Finding the biaxial strain in the (0001) plane that sets the band gap of La2MgSiO6 (R-3)

This search looks for the biaxial strain in the (0001) plane at which the band gap of La2MgSiO6 (R-3) comes to 4.246 eV, within 0.020 eV. Each run uses r2SCAN in VASP 6.6.1. Only the values -3.6, -2.4, -1.2 and 0 % can be sampled in the calculations.

The first run, at 0 %, gives 4.472 eV. Run one used the outermost setting, and the value came out too high. The remaining settings are all on one side. The search moved to −1.2 %. This run gave 4.373 eV. A straight line through the last two runs reaches the target at about −2.7 %. The nearest available setting is −2.4 %, which gives 4.247 eV. This meets the target of 4.246 eV within the tolerance. The search ends.